This entry determines the pressure at which Gd2MnAlO6 (R-3) attains a mean nearest-neighbour distance of 1.972 Å, within a tolerance of 0.002 Å. The calculations use PET-OMat-S and were run in UPET. It should be understood that results can be obtained solely at 0, 4, 8 and 16 GPa.

The search begins at 4 GPa, where the value obtained is 1.984 Å.

The next run uses 8 GPa and gives 1.971 Å. This setting was chosen because the value so far was too high, and pressure usually brings the atoms closer together.

It agrees with the target of 1.972 Å within the tolerance, which concludes the search.